The search covers 15 crystals that contain indium. The target is a minimum direct gap of 0.74 eV with a tolerance of 0.04 eV, and each candidate is calculated singly with r2SCAN+D3(BJ) in GPAW 26.7.0.

The table below lists the mean nearest-neighbour distance for each candidate. These values come from earlier calculations.

```
candidate,structure,mean nearest-neighbour distance (Å)
AlIn3Sb4,Pmm2,2.7384
Ga2In2Se3S,Cm,2.5081
In2Te5,Cmc2_1,2.8070
In5BiTe9,Cm,2.8959
InCuI4,C2/m,2.8716
In8Te3Se3S2,Pm,2.6587
GaInTe2,P3m1,2.6758
AlInSbAs,R3m,2.5448
AlIn2As3,P3m1,2.5316
In2SeS,Cm,2.5882
GaInSe2,R3m,2.5521
GaInS2,P3m1,2.4306
InS,P6_3/mmc,2.5178
Ga2In2Se3S,P3m1,2.5187
GaIn3S4,Pm,2.4442
```

In crystals that contain indium, the minimum direct gap and the mean nearest-neighbour distance have mostly varied in opposite directions in earlier results. The search relies on this tendency when choosing candidates.

The calculation begins with Ga2In2Se3S (P3m1) and yields 1.08 eV. The value exceeds the target, so the search moves to a larger mean nearest-neighbour distance. The next candidate, In8Te3Se3S2, has 2.6587 Å. It yields 0.70 eV. It meets the target of 0.74 eV within the tolerance. The search ends after two runs.